For NaLiBrCl (R3m), we look for the biaxial strain in the (0001) plane that gives a volume per atom of 22.9 Å³ within 0.1 Å³. Each run is a calculation with PBE in the unnamed code. Runs are available at -3, -1.5, 0, +1.5 and +3 % and at no other settings.

The run at -1.5 % serves as a starting point and gives 21.6 Å³. The value obtained so far is too low. Since stretching a crystal usually gives it more volume, the next run uses +1.5 %, which gives 22.5 Å³. A linear estimate from the last two runs places the target near +2.8 %. We therefore run at +3 %, the closest setting available, and obtain 23.0 Å³. Since this is within the tolerance, the search is complete.